## Finding the share of Si replaced by Sn at which Si3GeO8 (P3) reaches a target lattice parameter a

We wanted to find the share of Si replaced by Sn at which the lattice parameter a of Si3GeO8 (P3) came to 5.36 Å, within 0.03 Å, and answered this with MACE-MPA-0+D3(BJ) calculations in MACE. Only 0, 33.3, 66.7 and 100 % were open to calculation, so the answer had to be chosen from among these values.

Starting at 33.3 %, we found 5.23 Å. The value was too low. Since one run could not tell us the direction, we tried 66.7 % next and obtained 5.34 Å. This fell within the tolerance, so the search was complete after two runs.